Target for Si2GeN4 (Pm): density of 4.04 g/cm³, tolerance 0.01 g/cm³. The setting varied is strain along [010] under uniaxial stress. Calculations use PBEsol in VASP. The grid of settings is fixed at -3, -1.5, 0, +1.5 and +3 %, so every run has to use one of these.

Run 1: +1.5 %, result 3.93 g/cm³. Current result: too low. Because stretching a crystal usually lowers its density, −1.5 % is the setting to try next. The run gives 4.00 g/cm³. A straight line through the last two runs reaches the target near −3.2 %. Nearest available setting −3 % gives 4.04 g/cm³. 4.04 g/cm³ at −3 % is within tolerance. Search closed after three runs.